Calculations with mBEEF in VASP are used to find the pressure at which the change in volume per atom of BaSnO3 (R-3) equals -12.20 % to within 0.50 %. Calculations are restricted to the settings 5, 10, 15 and 20 GPa.

At 10 GPa, the first calculation yields -8.56 %.

Since the value is too high and one run does not show the trend, the next run is at 15 GPa. Result: -12.11 %.

That meets the target of -12.20 % within the set tolerance, so no further runs are needed.